**Screening crystals of four elements by shear modulus**

Among 15 crystals of four elements, we look for a shear modulus of 35.4 GPa within 3.0 GPa, running MACE-MPA-0+D3(BJ) calculations in MACE for one candidate at a time. Earlier calculations give the formation energy for each candidate, as the table lists.

```
candidate    structure  formation energy (eV/atom)
GaInAsN             Cm                       -0.06
HfSn3Se3S5          Pm                       -0.76
CsZr2BiO6       P4/mmm                       -2.65
ScAlInN3          P3m1                       -1.06
Lu2InSbO6           R3                       -2.70
ScAlB2N4         P-42m                       -0.96
Y2AsPO8          I-4m2                       -2.93
Ga5InAs5P           Cm                       -0.29
Na2CaZrO4           P1                       -2.84
Hf2TiSnO8           P2                       -3.11
Sc3Zn2GaO8        R-3m                       -2.81
Mg2Cd4Te5Se         Cm                       -0.55
Mg4HfTiS8       P222_1                       -1.50
Mg2In2Te2S3      P-3m1                       -0.85
BaSrHf2O6        Fm-3m                       -3.61
```

The search relies on earlier results for crystals of four elements, in which a higher formation energy mostly comes with a lower shear modulus. Our first calculation, for ScAlInN3, yields a shear modulus of 120.6 GPa. The result is too high, so we move to a crystal with a higher formation energy: GaInAsN, with -0.06 eV/atom. It gives 19.0 GPa. A linear estimate from the last two results suggests a formation energy of roughly -0.22 eV/atom. The closest remaining candidate is Ga5InAs5P, with -0.29 eV/atom, whose calculation yielded 32.7 GPa. This is the crystal in question, and the search ends after three runs.